Picking one of the crystals of space group P-4m2 by its Young's modulus

The task is to find which of 9 crystals of space group P-4m2 has a Young's modulus of 254.20 GPa, within 8.00 GPa. The Young's modulus is calculated one candidate at a time with PET-OMAD-S in UPET 0.3.1. Here is the mean nearest-neighbour distance of each candidate, taken from earlier calculations:

| candidate | mean nearest-neighbour distance (Å) |
|---|---|
| Zn6Te4SeS | 2.523 |
| GeSiC2 | 1.916 |
| SiPb3 | 2.787 |
| ZnCd2HgSe4 | 2.570 |
| HfTiNi2Sn2 | 2.574 |
| Ca6As2Br3Cl3 | 2.848 |
| Al3InSb2As2 | 2.574 |
| SiSnC2 | 1.982 |
| Si3C | 2.052 |

Among crystals of space group P-4m2, a larger mean nearest-neighbour distance has mostly gone with a lower Young's modulus in earlier results. I used that to guide the choice.

Starting with GeSiC2, the calculated Young's modulus is 371.87 GPa. The value is too high. Going to a larger mean nearest-neighbour distance leads to Si3C at 2.052 Å, which gives 187.71 GPa. A straight line through the last two results puts the target at a mean nearest-neighbour distance of about 2.003 Å. Of the crystals left, SiSnC2 comes nearest (1.982 Å), and it gives 250.18 GPa. That is close enough to 254.20 GPa, so the search stops with this crystal.